### Search of crystals of four elements for a given minimum direct gap

Which of 12 crystals of four elements has a minimum direct gap of 1.7 eV, within 0.2 eV? Candidates are calculated one by one with HSE06 in VASP 6.6.1.

Volume per atom of the candidates, from earlier calculations:

| candidate | volume per atom (Å³) |
|---|---|
| MgAg2SiTe4 (I-4) | 31.346 |
| ZrHf2TiO8 (C2/m) | 11.930 |
| InCd2AgSe4 (I-42m) | 28.644 |
| SrGeTeO6 (P312) | 13.479 |
| AlCd2AgS4 (I-42m) | 23.412 |
| MgSnAsP (I2_12_12_1) | 26.160 |
| Sr2TaAlO6 (Fm-3m) | 11.793 |
| CaMg2AsP (P3m1) | 22.387 |
| MgBeHg2Te4 (P3m1) | 31.677 |
| ZnInAgTe3 (Cm) | 32.349 |
| Cd2SiSnP4 (I-4) | 23.276 |
| MgSnBiP (I2_12_12_1) | 30.212 |

Earlier results for crystals of four elements show that a larger volume per atom mostly comes with a smaller minimum direct gap. This guides the choice of candidate.

1. Starting point MgBeHg2Te4, result 1.0 eV.
2. This lies below the target. A crystal with a smaller volume per atom is tried next: MgSnBiP, at 30.212 Å³. The result is 0.5 eV.
3. MgSnBiP moves away from the target despite its volume per atom. The rule of thumb is only rough. Result too low. Next candidate AlCd2AgS4, volume per atom 23.412 Å³, smaller than before. Result 2.5 eV.
4. Linear estimate: volume per atom near 26.132 Å³. MgSnAsP, at 26.160 Å³, is nearest among those left and gives 1.7 eV.

The result is close enough to 1.7 eV, so this crystal is the one. Search finished.